### Setting the mean nearest-neighbour distance of MgCdF4 (Cmmm) by adjusting the biaxial strain in the (010) plane

To find the biaxial strain in the (010) plane at which the mean nearest-neighbour distance of MgCdF4 (Cmmm) comes to 2.0813 Å (within 0.0050 Å), I ran PBEsol calculations in GPAW 26.7.0. Keep in mind that calculations could only be done for -3, -1.5, 0, +1.5 and +3 %.

At 0 %, the first calculation comes out at 2.0394 Å.
Here the physics helps: stretching a crystal usually moves its atoms apart. With the current value too low, the search moves to +1.5 %, giving 2.0615 Å.
A straight line through the last two runs reaches the target at about +2.8 %. The nearest available setting is +3 %, which gives 2.0814 Å.
That matches 2.0813 Å within tolerance, so the search is done.